How to find the strain along [11-20] under uniaxial stress that gives CoNiRuSi6 (P3m1) a wanted volume per atom

Our question is simple to state: what strain along [11-20] under uniaxial stress brings the volume per atom of CoNiRuSi6 (P3m1) to 13.861 Å³, to within 0.006 Å³? Calculations with PET-OMat-S in UPET 0.3.1 will tell us. Runs are available at -1, 0, +1 and +2 % and at no other settings.

We start at 0 % and get 13.786 Å³. The value so far is too low. We know that stretching a crystal usually gives it more volume, so the next setting to try is +2 %. It gives 13.861 Å³. This result is close enough to the target, so the search stops after two runs.